My target is a mean nearest-neighbour distance of 2.4509 Å for AlCu (C2/m), with a tolerance of 0.0008 Å. I vary the biaxial strain in the (001) plane and calculate each setting with PBEsol in VASP 6.6.1. I can only run calculations at the following settings: 0, +0.75, +1.5 and +2.25 %.

My first calculation was at 0 %. The result is 2.4450 Å. The value so far was too low. Since stretching a crystal usually moves its atoms apart, I moved to +0.75 %, on the side this points to, and obtained 2.4493 Å. The result is still short of the target, so I went further, to +1.5 %. The result there is 2.4534 Å. I end this search without a setting that fits. The results for the neighbouring settings +0.75 % and +1.5 % lie on either side of 2.4509 Å, yet both fall outside the tolerance. I report +0.75 % as the closest, with 2.4493 Å, and note that a straight line between the two results would reach the target at about +1.04 %.